The question: which of 14 crystals that contain scandium has a bulk modulus of 209.1 GPa, within 6.0 GPa? The bulk modulus is calculated with PBEsol in the unnamed code, one candidate at a time. The volume per atom of every candidate is known from earlier calculations. Here they are.

```
candidate            volume per atom (Å³)
Sc3Al3Ga2Ir (P-62m)                  17.3
ScTi2N (P6_3/mmc)                    14.6
Sc3AgAs2Se2 (P-4m2)                  27.0
Sc2TeSe (R-3m)                       22.0
ScGaO3 (P6_3cm)                      10.8
Sc3AlO (Pm-3m)                       16.3
LaScSe3 (Pnma)                       24.9
Sc2Al2InN5 (C2/m)                    10.4
ScGaN2 (P4/mmm)                      10.4
Sc2GaIn2N5 (R-3m)                    11.3
LiScCo4Se8 (F-43m)                   18.9
YSc4N5 (I4/mmm)                      11.8
ScCu2N2Cl (P-6m2)                    12.6
ScZnCu (Cmcm)                        15.7
```

The trend holds within crystals that contain scandium. Earlier results link a larger volume per atom to a lower bulk modulus in most cases. So the volume per atom guides the choice.

1. We calculate ScCu2N2Cl first. Its bulk modulus is 136.0 GPa.
2. Below the target, so we move to a smaller volume per atom. Sc2Al2InN5 (10.4 Å³) yields 209.3 GPa.

This crystal is the one sought. The search took two runs.